Here we search 10 crystals of space group P4/nmm for a maximum atomic spin moment of 1.219 μB, allowing 0.090 μB either way. Every calculation is a PBEsol run in GPAW, made for one candidate before moving on. Earlier calculations have provided the mean nearest-neighbour distance for every candidate. These are collected in the following table.

```
candidate,mean nearest-neighbour distance (Å)
MnPbAsF,2.490
FeRu,2.502
CsVSb,2.985
KMnSb,2.947
KMnBi,3.029
MnAuSb,2.763
BaMnPF,2.421
KMnP,2.617
KMnAs,2.756
MnCdBi2,2.988
```

In earlier results for crystals of space group P4/nmm, those with a larger mean nearest-neighbour distance have mostly had a larger maximum atomic spin moment, so we choose candidates with this in mind.

For the first candidate, KMnBi, we obtain a maximum atomic spin moment of 3.741 μB. The result is above the target. The next candidate should have a smaller mean nearest-neighbour distance, and MnPbAsF, at 2.490 Å, gives 3.154 μB. To bring the value down, we move to BaMnPF, whose mean nearest-neighbour distance of 2.421 Å is smaller. Its result is 1.264 μB. That matches the target of 1.219 μB, so this crystal is the one sought.